For BC2N (P222_1), the question is which strain along [001] under uniaxial stress brings the band gap to 1.992 eV within 0.010 eV. Calculations with PBEsol in VASP 6.6.1 were used to find out. It should be said that runs could only be carried out at -1, 0, +1 and +2 %, and no intermediate settings were considered.

A first run was made at −1 %, and the result is 1.887 eV.

The first run used the setting at one end of the available range, and the value it gave was too low. This meant that only the settings on one side of it were left to try, so the next run used 0 %, which gave 1.992 eV.

As this falls within the tolerance, no further runs were needed.